This section describes a search among 13 films that contain gallium for an ionisation energy of 5.08 eV, allowing 0.08 eV. Candidates are calculated one at a time with PBEsol in the unnamed plane-wave code.

For each candidate, the band gap is already known from earlier calculations, and we list it below.

| candidate | crystal structure | film | band gap (eV) |
|---|---|---|---|
| GaAlAs2(110) | I-42d | 18.0 Å | 0.8 |
| GaIn4P5(11-20) | R3m | 6.1 Å | 0.5 |
| TaGaO4(110) | I4_1/amd | 6.8 Å | 3.1 |
| Al2GaAsP2(010) | Imm2 | 9.8 Å | 0.7 |
| Al2Ga2GeO8(001) | C2/m | 22.9 Å | 1.5 |
| Ga5Sb3AsP(100) | – | 8 Å, P at the surface | 0.8 |
| Al2Ga2In2Sb3As3(10-10) | – | 7 Å, Sb at the surface | 0.2 |
| Al2GaIn2P5(11-20) | R3m | 4.0 Å | 1.9 |
| AlGaInAs3(10-10) | P6_3mc | 10.6 Å | 0.8 |
| AlGa2In3As3P3(010) | Cm | 6.1 Å | 0.4 |
| GaInSbAs(11-20) | P3m1 | 4.3 Å | 1.5 |
| Ga2SbAs(11-20) | – | 8 Å, As at the surface | 0.7 |
| AlGa2N3(100) | Imm2 | 9.5 Å | 2.0 |

Among films that contain gallium, a larger band gap mostly goes with a higher ionisation energy, as earlier results show. This tells us which candidates to try first. We begin with Al2GaIn2P5(11-20), whose ionisation energy comes out at 5.71 eV. We are above the target, so a crystal with a smaller band gap comes next. For Al2Ga2GeO8(001), with 1.5 eV, the value is 6.76 eV. Here the rule of thumb fails, since Al2Ga2GeO8(001) lies further from the target than before. Other factors besides the band gap play a part, and the search continues. To bring the value down, the next candidate is Al2Ga2In2Sb3As3(10-10), with a smaller band gap, namely 0.2 eV. Its result is 4.06 eV. We are below the target, so a crystal with a larger band gap comes next. For GaAlAs2(110), with 0.8 eV, the value is 5.12 eV. Since the result falls within the tolerance, the search ends with this crystal.